This part concerns Al5Ga3As8 (P3m1). Using LDA calculations in CP2K, I search for the biaxial strain in the (11-20) plane at which its strain normal to the plane is -0.67 %, give or take 0.10 %. My runs are restricted to -2.4, -1.2, +1.2 and +2.4 %.

I started at +2.4 %, which gives -1.26 %.

The value so far was too low. Since a crystal that is stretched in a plane usually gets thinner across it, I moved to -1.2 %, on the side this points to, and obtained 0.78 %.

On a linear estimate through the last two runs, the target lies at about +1.4 %. I used +1.2 %, the nearest available, and obtained -0.68 %.

This result lies within the tolerance, and I ended the search at this point.